The question is which of 13 crystals that contain indium has a density of states near the Fermi level of 0.768 states/eV per atom, to within 0.020 states/eV per atom. Candidates are calculated one after the other with RPBE in GPAW 26.7.0. All calculations start from structures that had been relaxed with r2SCAN. The following table gives the known mean atomic mass of each candidate.

| candidate | structure | mean atomic mass (u) |
|---|---|---|
| LiInAg2 | Heusler | 84.38 |
| InAuPdSn | F-43m | 134.23 |
| GaInSb2 | R-3m | 107.02 |
| AlInSbN | P3m1 | 69.39 |
| InAuPdBi | F-43m | 156.80 |
| GaInBi2 | R-3m | 150.63 |
| GaInSbN | P3m1 | 80.08 |
| InS | rock salt | 73.44 |
| InS | Pnma | 73.44 |
| GaInP2 | R-3m | 61.62 |
| InAuPdSb | F-43m | 134.99 |
| GaInAs2 | R-3m | 83.60 |
| InS | zinc blende | 73.44 |

In crystals that contain indium, the density of states near the Fermi level has mostly increased with the mean atomic mass in earlier results. The search relies on this tendency when choosing candidates.

1. For the first candidate, GaInAs2, the density of states near the Fermi level is 0.551 states/eV per atom.
2. The value falls short of the target, so the search moves to a higher mean atomic mass. The next candidate, GaInSb2, has 107.02 u. It yields 0.595 states/eV per atom.
3. This result is too low. A crystal with a higher mean atomic mass is taken next. This is InAuPdSb, with a mean atomic mass of 134.99 u, and it gives 0.758 states/eV per atom.

This is the crystal that was looked for. No further candidate needs to be examined.